**Searching among films that contain gallium for a given ionisation energy**

In this exercise we look among 10 films that contain gallium for one with an ionisation energy of 4.974 eV, within 0.060 eV. The ionisation energy is calculated for one candidate at a time with HSE06@PBE in GPAW. The structures entering these calculations come from an earlier relaxation with PBE. From earlier calculations we know the band gap of each candidate, and these values are collected in the table that follows.

```
candidate             crystal structure                   film  band gap (eV)
AlGa2In3N6(10-10)                  P31m                  5.1 Å           1.57
GaAlN2(010)                          Cm                  4.8 Å           2.74
Al4GaAsP4(010)                       Cm                  7.9 Å           2.09
Ga4AsP2N(100)                         –  8 Å, N at the surface           2.07
Al2GaP3(11-20)                     P3m1                  7.8 Å           2.10
Al3Ga3Sb3As2P(10-10)               P31m                 12.5 Å           1.14
GaInTeSe(100)                        C2                  8.4 Å           1.34
Ga6AsP5(100)                         C2                 11.8 Å           1.74
AlGaO3(0001)                        R-3                  8.9 Å           5.23
Ga3AlN4(010)                         Cm                  6.4 Å           3.19
```

The choice of candidates is guided by earlier results for films that contain gallium, in which a larger band gap mostly comes with a higher ionisation energy.

We begin the search with Ga4AsP2N(100), obtaining an ionisation energy of 5.844 eV.

The result lies above the target. Following the rule of thumb, we pick a crystal whose band gap is smaller, namely Al3Ga3Sb3As2P(10-10) (1.14 eV), and obtain 4.994 eV.

That makes this crystal the one sought, and no further candidates need to be checked.